Target: a volume per atom of 16.072 Å³, within 0.070 Å³, for one of 9 crystals of space group P4/mmm that contain ruthenium. Calculations are done one at a time with PBE in SIESTA 5.4.2.

Candidates with their known mean atomic mass:

\begin{tabular}{lr}
\hline
candidate & mean atomic mass (u) \\
\hline
CoNiRu2 & 79.94 \\
TaCo2Ru & 99.97 \\
La2AlRuO6 & 50.19 \\
IrRuSi2 & 87.36 \\
TaRuPb2O6 & 79.24 \\
NiPt2Ru & 137.48 \\
TaRu & 141.01 \\
BaSr2Ru3O9 & 50.65 \\
NiRu & 79.88 \\
\hline
\end{tabular}

Guide for the choice: in earlier results for crystals of space group P4/mmm that contain ruthenium, mean atomic mass and volume per atom mostly rise together.

First candidate: TaRuPb2O6, with a volume per atom of 13.225 Å³. The result lies below the target. The next candidate therefore has a higher mean atomic mass: TaRu, at 141.01 u, which gives 16.051 Å³. Close enough to 16.072 Å³, so this crystal is the answer. Stopped after two runs.